The task is to find the biaxial strain in the (0001) plane that gives Al4Se3S (P3m1) a mean nearest-neighbour distance of 2.4205 Å within 0.0010 Å. Each run is a PET-MAD-S 1.6+D3(BJ) calculation in UPET. We can run the calculations at -0.8, 0, +0.8 and +1.6 % and at no other setting.

The first run is at 0 % and gives 2.4118 Å. So far the value is too low. The next setting follows from the fact that stretching a crystal usually moves its atoms apart, which points to +1.6 %. Its result is 2.4297 Å. A straight line through the last two runs reaches the target at about +0.78 %. The nearest available setting is +0.8 %, which gives 2.4207 Å. This is close enough to 2.4205 Å, and the search ends after three runs.

For reference, this is the full list of runs, in the sequence they were carried out:

| strain (%) | mean nearest-neighbour distance (Å) |
|---|---|
| 0 | 2.4118 |
| 1.6 | 2.4297 |
| 0.8 | 2.4207 |